For Ca2AuN (Heusler), the pressure giving a change in volume per atom of -3.4 % (within 0.4 %) is determined by r2SCAN calculations in VASP 6.6.1. Results can be obtained for 2.5, 5, 7.5 and 10 GPa, but not for intermediate or other settings.

The first run, at 10 GPa, gives -10.5 %.

With the value of the first run too low at the extreme setting, the search can proceed in one direction only. It continues with 7.5 GPa, giving -8.4 %.

A straight line through the last two runs reaches the target at about 1.5 GPa. The nearest available setting, 2.5 GPa, gives -3.2 %.

At 2.5 GPa, with -3.2 %, the target is met. In total, three runs were needed.